Finding the biaxial strain in the (0001) plane at which AlInO3 (R3m) has a given mean nearest-neighbour distance

The task is to find the biaxial strain in the (0001) plane at which AlInO3 (R3m) has a mean nearest-neighbour distance of 1.9210 Å. A deviation of 0.0004 Å is allowed. Each run is a calculation with PET-OMAD-S+D3(BJ), done in UPET 0.3.1. Calculations are available only at -1.5, -1, -0.5 and 0 %.

The first setting is 0 %. The value there is 1.9298 Å. The value so far is too high. We know that stretching a crystal usually moves its atoms apart. So the next setting is -1 %, on the side this points to. It gives 1.9239 Å. By a linear estimate, the target is reached at about -1.49 %. We take -1.5 %, the nearest setting. The run gives 1.9209 Å. The target of 1.9210 Å is reached within the tolerance. The search ends after three runs.

We now collect the runs in one table. They appear in the order in which they were made.

| strain (%) | mean nearest-neighbour distance (Å) |
|---|---|
| 0 | 1.9298 |
| -1 | 1.9239 |
| -1.5 | 1.9209 |